Selecting among crystals that contain tellurium by volume per atom

Which of 9 crystals that contain tellurium has a volume per atom of 26.894 Å³, within 0.200 Å³? We answer this by calculating the volume per atom of one candidate after another with PBEsol in VASP 6.6.1. For each candidate, the mean atomic mass is available in advance, as listed below.

| candidate | mean atomic mass (u) |
|---|---|
| GaIn3Te2S4 (Cm) | 79.76 |
| Ag4TeO5 (P-1) | 63.91 |
| Mg4TeSeS2 (Pm) | 45.99 |
| CdPb2Te3 (C2) | 151.60 |
| Be7HgTe8 (Pm) | 80.28 |
| Cd4TeS3 (Cm) | 84.18 |
| GaInTe2 (P4/mmm) | 109.94 |
| Be2Cd4Te5Se (Pmm2) | 98.72 |
| ZnCd3TeSe3 (Amm2) | 95.89 |

Earlier results for crystals that contain tellurium show that those with a higher mean atomic mass mostly have a larger volume per atom. This guides the choice of candidates.

We start with CdPb2Te3, which gives 32.897 Å³. Since the result exceeds the target, the next candidate has a lower mean atomic mass. This is GaInTe2 (109.94 u), which gives 27.047 Å³. With a result matching 26.894 Å³, this crystal is the one sought, identified after two runs.